# Screening crystals that contain tungsten for a target minimum direct gap

Which of 11 crystals that contain tungsten has a minimum direct gap of 0.310 eV, within 0.040 eV? Runs with LDA in GPAW test one candidate at a time. These calculations start from structures relaxed with another method, rev-vdW-DF2. For every candidate, the mean atomic mass is known in advance. It is listed below.

```
candidate    structure  mean atomic mass (u)
HgWSO6         P-42_1m                  56.9
W3MoTe8          P-6m2                 139.0
WS2           P6_3/mmc                  82.7
WMo3Te8           Pmm2                 124.4
WMoTe4            C2/m                 131.7
WSe2          P6_3/mmc                 113.9
W3MoSe3S5           Pm                  87.1
W2Mo2Te6SeS         Pm                 119.7
WMo2Se2S4         P3m1                  73.5
W2Mo2Te5S3          Pm                 107.8
W2SeS3            P2/m                  90.5
```

Guide for the search: in earlier results for crystals that contain tungsten, the minimum direct gap is mostly smaller where the mean atomic mass is higher. WMo2Se2S4 is calculated first. The minimum direct gap is 0.953 eV. Too high. So the next candidate has a higher mean atomic mass. This is W2Mo2Te5S3, at 107.8 u. Result: 0.322 eV. It meets the target of 0.310 eV within the tolerance. The search stops after two runs.